This memo records a search for the share of Cd replaced by Hg at which YCd (CsCl type) reaches a bulk modulus of 64 GPa, give or take 1 GPa. All runs use PBEsol in VASP 6.6.1. My runs are limited to 0, 25, 50, 75 and 100 %.

My first setting was 50 %, which gives 69 GPa. The value is above the target. With only one point I cannot tell which way to move, so I ran a second calculation at 0 %, which gives 64 GPa. That is within tolerance, so I stopped there.